Target: formation energy of -2.55 eV/atom, tolerance 0.10 eV/atom. Candidates: 10 crystals that contain aluminium. Method: r2SCAN. Program: the unnamed code. Calculations are made one candidate at a time.

Earlier calculations give the following values of mean nearest-neighbour distance for the candidates.

| candidate | mean nearest-neighbour distance (Å) |
|---|---|
| Al2Pd9Ge (P4/mmm) | 2.74 |
| Al2Ga2SiGeO10 (P1) | 1.75 |
| Al6As5P (P3m1) | 2.43 |
| Al2CoNi (P2_1) | 2.37 |
| Al4Ga2As3P2N (Cm) | 2.23 |
| AlGaSe5 (I-4) | 2.46 |
| HfTiAlCuO6 (R3) | 1.92 |
| Al2O3 (C2/m) | 1.79 |
| LuAl3 (P6_3/mmc) | 2.81 |
| Al2InB3As6 (Cm) | 2.19 |

In earlier results for crystals that contain aluminium, crystals with a larger mean nearest-neighbour distance mostly also had a higher formation energy, and this is used to direct the search. The search begins with Al2InB3As6, which gives -0.02 eV/atom. Above target. Selecting a smaller mean nearest-neighbour distance: Al2Ga2SiGeO10, mean nearest-neighbour distance 1.75 Å, result -2.58 eV/atom. This crystal is the one sought, and the search ends.